**Selection from films with (001) faces that contain titanium by density of states near the Fermi level**

Which of 8 films with (001) faces that contain titanium has a density of states near the Fermi level of 2.041 states/eV per atom, within 0.010 states/eV per atom? The density of states near the Fermi level is calculated for one candidate at a time with PBEsol in GPAW 26.7.0.

Previously calculated mean nearest-neighbour distance for each candidate:

\begin{tabular}{lrrr}
\hline
candidate & crystal structure & film & mean nearest-neighbour distance (Å) \\
\hline
HfTiZn(001) & – & 11 Å, Hf at the surface & 2.7717 \\
Ti4ZnAs4Se(001) & I4/mmm & 10.1 Å & 2.4594 \\
TiSiGe(001) & P2/c & 6.5 Å & 2.5430 \\
Ti2WGe6(001) & C222 & 6.7 Å & 2.6340 \\
TiGe2(001) & – & 11 Å, Ti at the surface & 2.6130 \\
ZrTiSi4(001) & C2/m & 21.7 Å & 2.5053 \\
TiMoSi4(001) & P2/c & 5.9 Å & 2.4558 \\
Ti(001) & fcc & 12.2 Å & 2.7948 \\
\hline
\end{tabular}

In earlier results for films with (001) faces that contain titanium, the density of states near the Fermi level is mostly higher when the mean nearest-neighbour distance is larger. This is used to choose the next candidate. Run 1 is TiMoSi4(001). Its density of states near the Fermi level is 0.567 states/eV per atom. This is too low, so the next candidate has a larger mean nearest-neighbour distance: Ti(001), with 2.7948 Å. It gives 2.045 states/eV per atom. This is the crystal that was looked for, after two runs.